# Screening crystals with the half-Heusler structure for a wanted density of states near the Fermi level

Using ABINIT with PBEsol, candidates among 9 crystals with the half-Heusler structure are calculated one by one until one has a density of states near the Fermi level of 0.538 states/eV per atom, within 0.020 states/eV per atom. The table below gives the mean nearest-neighbour distance of the candidates as found in earlier calculations.

| candidate | mean nearest-neighbour distance (Å) |
|---|---|
| MgCuSn | 2.6656 |
| ZrRuSi | 2.5985 |
| ZnNiSb | 2.5366 |
| CoPtSi | 2.3596 |
| MgCuSb | 2.6688 |
| LuAuSn | 2.8424 |
| LiInGe | 2.7249 |
| AlCuAg | 2.5244 |
| AlCuAu | 2.5138 |

For crystals with the half-Heusler structure, earlier results link a larger mean nearest-neighbour distance with a lower density of states near the Fermi level in most cases. Candidates are picked with this in mind.

The first calculation, for AlCuAu, gives 0.362 states/eV per atom. To bring the value up, CoPtSi is chosen (mean nearest-neighbour distance 2.3596 Å, smaller). Result: 0.526 states/eV per atom. This crystal fits the target, and the search ends after two runs.